Share of Zn replaced by Cd as a control parameter for the density of ZnO (wurtzite)

This section describes a search for the share of Zn replaced by Cd that brings the density of ZnO (wurtzite) to 6.48 g/cm³, with a tolerance of 0.03 g/cm³. All runs use r2SCAN in the unnamed plane-wave code. Runs are restricted to the settings 0, 33.3, 66.7, 83.3 and 100 %.

The initial setting is 33.3 %, for which the calculation gives 6.15 g/cm³. With the value too low and the direction unknown, the next run is placed at 0 %, where 5.72 g/cm³ is found. From a linear estimate based on the last two results, the target is expected near 59 %. The closest setting that can be used is 66.7 %, where 6.42 g/cm³ is obtained. The last step went in the right direction but not far enough, so the next run is made further on, at 83.3 %. It gives 6.49 g/cm³. This is within the tolerance around the target of 6.48 g/cm³, and the search is ended after four runs. The setting at which exactly 6.48 g/cm³ would be reached is estimated at about 80.9 % by interpolating between the runs.